So here's the problem: for Ga2TeSe (single layer), what share of Te replaced by S gives a band gap of 1.723 eV, to within 0.040 eV? We'll work it out with PBE calculations in GPAW. Runs exist for 0, 33.3, 66.7 and 100 %. Those are the only settings we can pick from.

We start at 66.7 % and get 1.936 eV. We're above the target, and from one run we can't see which way to go. The next run, at 100 %, gives 2.011 eV. That moved us the wrong way, so we try 0 %, on the other side, and get 1.248 eV. Since the target falls between what we got at 0 % and at 66.7 %, the next run is at 33.3 %, in between. That gives 1.704 eV. That is within the tolerance, so the search ends here, after four runs. For exactly 1.723 eV, interpolation between the runs gives a setting of about 36.0 %.